This search goes through 10 crystals that contain sulfur for a band gap of 0.964 eV, within 0.060 eV. r2SCAN calculations in GPAW treat one candidate at a time. Earlier calculations give the formation energy of each candidate:

```
candidate,formation energy (eV/atom)
Zn6TeSe3S2 (P2),-0.650
HgPbS2 (R3m),-0.387
LaNbS4 (C2/c),-1.647
Cd2Pb2TeSeS2 (Amm2),-0.548
HgSnS2 (P3m1),-0.352
W2S5O (I4/mmm),-0.395
CuGeSN (P6_3mc),0.707
Mg3ZnS4 (P4/mmm),-1.441
BaSr3S6 (Imm2),-1.878
Ga2CuSbS2 (I-4m2),-0.448
```

In earlier results for crystals that contain sulfur, formation energy and band gap mostly move in opposite directions. A candidate with a higher formation energy is therefore expected to have a smaller band gap. First: BaSr3S6. Result: 1.544 eV. Since the value is too high, Mg3ZnS4 is tried next for its higher formation energy of -1.441 eV/atom. It gives 1.533 eV. Above the target. Zn6TeSe3S2 has a higher formation energy, -0.650 eV/atom, and gives 1.005 eV. The result lies within the tolerance, so this is the crystal being sought.